The task is to find a crystal among 12 crystals that contain titanium whose formation energy is -1.043 eV/atom. A deviation of 0.050 eV/atom is allowed. We calculate one candidate after another with WC in GPAW.

Previous calculations provide the mean nearest-neighbour distance for all candidates. They are listed in the following table.

```
candidate	structure	mean nearest-neighbour distance (Å)
Zr2TiZn	P4/mmm	2.933
BaTiO3	P4mm	2.093
HfTi2C3	P-3m1	2.195
TiMo	CsCl type	2.711
TiPt	CsCl type	2.725
TiNb	CsCl type	2.794
TiSi3C4	Amm2	1.906
TiSi5N8	F-43m	1.854
TiMoGe4	P4/mmm	2.710
Zr2HfTiN2	Amm2	2.167
TiTa2CN2	P-6m2	2.196
TiCu4Ru	F-43m	2.499
```

Earlier data on crystals that contain titanium help here. In these, the formation energy is mostly higher where the mean nearest-neighbour distance is larger. This tells us which candidate to try.

We begin with TiMoGe4, which gives -0.306 eV/atom. Too high. We move to a smaller mean nearest-neighbour distance and choose TiCu4Ru (2.499 Å). The result is -0.020 eV/atom. The value for TiCu4Ru is further from the target than before. The mean nearest-neighbour distance alone does not decide the outcome. We keep searching. We are above the target. Next is BaTiO3, with a smaller mean nearest-neighbour distance of 2.093 Å. Its result is -3.190 eV/atom. The result is below the target. The next candidate should have a larger mean nearest-neighbour distance. We take TiTa2CN2, whose mean nearest-neighbour distance is 2.196 Å. It gives -1.044 eV/atom. The tolerance is met. We have found the crystal we were looking for.